At what pressure does the volume per atom of Y2Ti2S2O5 (I4/mmm) reach 14.577 Å³, to within 0.050 Å³? This is answered with a series of PBEsol calculations in CP2K. Calculations can be carried out only at 0, 4, 8 and 12 GPa, so any answer is restricted to these settings.

We start at 8 GPa, which gives 13.905 Å³. At this point the result is too low. It is known that pressure lowers the volume per atom, so the search moves to 4 GPa, obtaining 14.224 Å³. Drawing a straight line through the two most recent points suggests about -0.4 GPa. The closest setting that can be used is 0 GPa, yielding 14.593 Å³. This lies within the tolerance, so the search ends.